## A screen of crystals of space group Cm for a target minimum direct gap

Using PBEsol in VASP 6.6.1, we went through 13 crystals of space group Cm one candidate at a time, looking for one with a minimum direct gap of 3.15 eV, within 0.10 eV. The following table collects the mean nearest-neighbour distance for each candidate, as obtained in earlier calculations.

```
candidate,mean nearest-neighbour distance (Å)
ZnCdSe2,2.49
Ta2BiPS4O4,2.05
Ga4InBN6,1.83
LuAl2InO6,1.84
Al4SbP3,2.40
Sc2Al3Ga2N7,2.03
ScGaB2N4,1.68
AlGa2In2As5,2.49
CsK3Se6,2.79
HfTi2Pb3O9,2.02
ZrHf2TiO8,2.00
Y3Sc2BN6,2.01
AlGaInP3,2.39
```

Among crystals of space group Cm, a larger mean nearest-neighbour distance has mostly gone together with a smaller minimum direct gap in earlier results. This trend guides which candidate we try next.

1. The search starts with AlGaInP3, which gives 1.59 eV.
2. The value lies below the target, so we move to LuAl2InO6, whose smaller mean nearest-neighbour distance of 1.84 Å should help. It gives 3.19 eV.

This is close enough to 3.15 eV to satisfy the tolerance, and we take this crystal as the result.